**Tuning the strain normal to the plane of Au6PdPt (P4/mmm) by biaxial strain in the (001) plane**

The strain normal to the plane of Au6PdPt (P4/mmm) should come to 4.1 %, within 0.4 %. The biaxial strain in the (001) plane that achieves this is sought with EAM in LAMMPS. The available settings are -2.4, -1.2, +1.2 and +2.4 %, and nothing in between can be run.

At −1.2 %, the first result is 2.0 %.

The value so far is too low. Since a crystal that is stretched in a plane usually gets thinner across it, the next setting is −2.4 %. It gives 4.1 %. Here the search ends, since the result is within the tolerance.